**Finding the biaxial strain in the (0001) plane that gives Zr2NCl (P-6m2) a target mean nearest-neighbour distance**

Which biaxial strain in the (0001) plane gives Zr2NCl (P-6m2) a mean nearest-neighbour distance of 2.4537 Å, to within 0.0020 Å? Runs with PBE in VASP settle the question. Only the settings -1.2, 0, +1.2 and +2.4 % are available for runs.

Run one uses 0 % and returns 2.4414 Å.

So far the result is too low. We know that stretching a crystal usually moves its atoms apart. This tells us which side to search, and the next run uses +1.2 %, which gives 2.4526 Å. With this result the search is complete.